Which of 14 crystals that contain zinc has a formation energy of −0.3595 eV/atom, within 0.0500 eV/atom? The formation energy is calculated with rev-vdW-DF2 in VASP, one candidate at a time.

For each candidate, the mean nearest-neighbour distance is known from earlier calculations:

| candidate | mean nearest-neighbour distance (Å) |
|---|---|
| ZnPbO2 (R-3m) | 2.160 |
| ZnSnPb2O4 (I4mm) | 2.193 |
| ZnCdGe2O4 (Cm) | 1.936 |
| Mg2ZnGe3O6 (Pm) | 1.940 |
| ZnGeO2 (P4/nmm) | 2.025 |
| MnZnBr4 (P2/m) | 2.648 |
| ZnSnS2 (P-6m2) | 2.428 |
| ZnNiSb (half-Heusler) | 2.565 |
| ZnNiN2Cl2 (Amm2) | 1.994 |
| ZnHgSe2 (P-4m2) | 2.534 |
| ZnPbSe2 (R3m) | 2.585 |
| Zn3HgTe4 (R3m) | 2.678 |
| ZnSnTe2 (P4mm) | 2.839 |
| ZnGa2S4 (I-4) | 2.308 |

For crystals that contain zinc, earlier results indicate that the formation energy is mostly higher where the mean nearest-neighbour distance is larger. The choice of candidates follows this trend.

First, ZnPbSe2 is calculated. Its formation energy is −0.5095 eV/atom. Since the value is below the target, the next candidate has a larger mean nearest-neighbour distance: Zn3HgTe4 at 2.678 Å, giving −0.3177 eV/atom. The search therefore ends: this is the crystal sought.